# Finding a crystal with a wanted ionisation energy among sheets that contain tellurium

Which of 8 sheets that contain tellurium has an ionisation energy of 5.0 eV, within 0.1 eV? We calculate the ionisation energy for one candidate at a time with LDA in the unnamed plane-wave code. Earlier calculations give the band gap of each candidate:

```
candidate          form  band gap (eV)
GaTeCl     single layer            2.2
Bi2Te2Se       2 layers            0.4
P2Te2Se    single layer            0.6
As2Te3         3 layers            0.5
WTe2       single layer            1.2
BiTeCl     single layer            1.5
Y2Te2Se    single layer            0.7
AsTeCl     single layer            1.2
```

For sheets that contain tellurium, earlier results show that a larger band gap mostly goes with a higher ionisation energy. This guides the choice. The first calculation, for BiTeCl, gives an ionisation energy of 6.0 eV. This lies above the target. We move to a smaller band gap and pick As2Te3 (0.5 eV). It gives 4.9 eV. As2Te3 meets the target with 4.9 eV, after two runs.